Using Quantum ESPRESSO 7.5 with PBE, the volume per atom is calculated for one candidate at a time, to find which of 17 crystals that contain indium has a value of 14.3 Å³, within 0.6 Å³. For every candidate, the mean atomic mass is already available, as shown below.

```
candidate     structure  mean atomic mass (u)
LiIn2Cu3       P6_3/mmc                    71
AlIn               Cmmm                    71
Ga2In2As3P          R3m                    78
InAg7O4            C2/m                    78
Sc3GaIn2N6         C2/m                    43
InRh          CsCl type                   109
In2AsP              R3m                    84
ScInSi2O7            C2                    30
Ba4In2Te2S5      P4/mbm                    92
AlGa2InAs2P2         Pm                    62
AlIn2As3           P3m1                    80
AlInSbN              Cm                    69
YSc2In2N5          C2/m                    48
La2ScInO6        P2_1/c                    53
InNi3AgBi         P-6m2                   101
LuInO3             Pnma                    68
Ga3InSb3N           R3m                    88
```

Previous results for crystals that contain indium indicate that the volume per atom is mostly larger where the mean atomic mass is higher. This relation guided the search.

Starting with AlIn2As3, the volume per atom comes out as 27.5 Å³. This is too high, so the next candidate has a lower mean atomic mass: ScInSi2O7, with 30 u. It gives 12.1 Å³. The last two results give a straight line. The target lies at a mean atomic mass of about 37 u. Of the candidates left, Sc3GaIn2N6 is closest (43 u). It gives 11.8 Å³. Against the rule of thumb, Sc3GaIn2N6 gives a value further from the target. So the mean atomic mass is only a rough guide, and more candidates are tried. Since the result is below the target, a crystal with a higher mean atomic mass is chosen next. This is YSc2In2N5, whose mean atomic mass is 48 u, and it gives 12.7 Å³. A linear estimate points to a mean atomic mass of about 57 u. Among the remaining crystals, La2ScInO6 is closest (53 u). For it, 14.0 Å³ is found. This matches the target of 14.3 Å³ within the tolerance, so the search among the crystals ends here.